## Finding a crystal with a given band gap among crystals that contain aluminium

The question was which of 13 crystals that contain aluminium has a band gap of 0.91 eV, within 0.20 eV. The band gap was calculated with HSE06@PBE in GPAW, for one candidate at a time. Structural relaxation had been carried out beforehand with LDA. The following table lists the mean atomic mass of each candidate, as already known:

```
candidate       structure  mean atomic mass (u)
AlIn7As2P6             Pm                    73
AlGa6InAs6P2           Cm                    67
AlAs          zinc blende                    51
Al2InAs3            I-4m2                    66
AlAgH2CO5            Imma                    23
LuAl2GaO6              R3                    39
TaAlPb2O6          P4/mmm                    72
AlGa3Sb4               Pc                    90
Al2O3                R-3c                    20
Al2CdSe4           spinel                    69
LuAlGa2S6              R3                    53
Al3GaSb4            P-4m2                    80
GaAlSb2              P3m1                    85
```

Among crystals that contain aluminium, earlier results indicate that the band gap is mostly smaller where the mean atomic mass is higher. This served as a guide in the search.

For LuAl2GaO6, the first candidate, the band gap came out as 6.43 eV. The result exceeded the target, and AlGa3Sb4, whose mean atomic mass was 90 u, was chosen for its higher mean atomic mass. It gave 1.02 eV. This lies within the tolerance, and the search was stopped after two runs, with this crystal as the result.